At which share of Co replaced by Fe does MnCo4Ni3 (P-4m2) reach a maximum atomic spin moment of 2.701 μB, within 0.010 μB? vdW-DF-C09 calculations in SIESTA 5.4.2 answer this. The geometries come from an earlier relaxation with PBEsol. The search is restricted to the settings 0, 6.25, 12.5 and 25 %.

The run at 6.25 % comes out at 2.767 μB. The value exceeds the target. A second run at 12.5 %, to find the direction, gives 2.707 μB. This matches 2.701 μB within the tolerance. The search ends after two runs.